Runs in CP2K with PBE are used to find the biaxial strain in the (001) plane at which the minimum direct gap of WO3 (P2_1/c) comes to 1.57 eV, to within 0.02 eV. Runs are possible only at 0, +1.5, +3 and +4.5 %.

The search begins at 0 %, which gives 1.16 eV. The first run used the setting at one end of the range, and its value was too low. Only settings on one side remain, so +1.5 % is next. It gives 1.19 eV. Still short of the target, so the search continues in the same direction to +4.5 %, giving 1.57 eV. That is within the tolerance, so the search ends here.